The volume per atom of 8 crystals of space group P2_13 is calculated one by one with WC (SIESTA) until one reaches 22.39 Å³ within 0.40 Å³.

Listed below: candidates and mean atomic mass (known beforehand).

```
candidate  mean atomic mass (u)
RuTeSe                      103
HfSn                        149
FePb                        132
CoGe                         66
FeSi                         42
PtSi                        112
FeGe                         64
CoSi                         44
```

Among crystals of space group P2_13, those with a higher mean atomic mass have mostly had a larger volume per atom in earlier results, so the search uses mean atomic mass as a guide.

Began with RuTeSe, which gives 20.16 Å³.

This is too low, so the next candidate has a higher mean atomic mass: FePb, with 132 u. It gives 18.96 Å³.

Away from the target with FePb, contrary to what mean atomic mass suggested. Continuing the search. To bring the result up, HfSn is calculated next, with a higher mean atomic mass of 149 u. It gives 22.18 Å³.

This is the crystal sought. Search closed.